A crystal is sought among 10 films with (110) faces whose ionisation energy lies within 0.1 eV of 5.3 eV. The candidates are calculated in turn with HSEsol, run in VASP. Before these calculations, the structures had been relaxed with a different method, PBE.

The table below gives the band gap of every candidate, taken from earlier calculations.

| candidate | crystal structure | film | band gap (eV) |
|---|---|---|---|
| CdSe(110) | zinc blende | 11.0 Å | 2.00 |
| SnS(110) | Pnma | 3.8 Å | 1.55 |
| GaCuS2(110) | I-42d | 7.6 Å | 2.49 |
| SiO2(110) | C222_1 | 4.4 Å | 7.28 |
| CsH(110) | CsCl type | 13.6 Å | 2.72 |
| Hf2Sn3O10(110) | – | 7 Å, Hf at the surface | 3.12 |
| HgTe(110) | zinc blende | 4.7 Å | 1.90 |
| BSb(110) | zinc blende | 7.5 Å | 0.90 |
| InCuSe2(110) | I-42d | 6.2 Å | 1.63 |
| GeSe2(110) | I-42d | 12.9 Å | 2.33 |

The choice is guided by a trend seen in earlier results for films with (110) faces: where the band gap is larger, the ionisation energy is mostly higher.

1. We start with InCuSe2(110), which gives 5.9 eV.
2. A candidate with a smaller band gap should bring the value down. The next one is BSb(110), whose band gap is 0.90 eV, and it gives 5.3 eV.

The search ends here after two runs: this crystal meets the target.